The aim here is to find the biaxial strain in the (010) plane at which the in-plane stress of Co2PdPtO4 (C2/m) reaches -12.27 GPa, within 1.00 GPa. This is done with calculations using LDA in Quantum ESPRESSO. Calculations can only be carried out at the following settings: -2, -1, +1 and +2 %.

At +1 %, the first calculation gives 5.52 GPa.

The current result is too high. From physics it is known that more stretching needs more tensile stress. Following this, the next run used -2 % and gave -12.29 GPa. With this value inside the tolerance, the search is finished.